To find the strain along [0001] under uniaxial stress that gives Co2NiCu2 (P3m1) a density of 9.46 g/cm³ (within 0.01 g/cm³), I ran a series of PBEsol calculations in VASP 6.6.1. Runs can be set up at -1.5, -0.75, 0, +0.75 and +1.5 %, but not at any setting other than these.

The first calculation is at 0 % and yields 9.38 g/cm³. Here it helps to recall that stretching a crystal usually lowers its density. The value is currently too low, so the next run uses −0.75 % and gives 9.42 g/cm³. From a straight line through the two most recent results, the target should be at about −1.50 %. The run at −1.5 %, as close as possible to that, gives 9.46 g/cm³. That is within tolerance of the target, so the search stops here.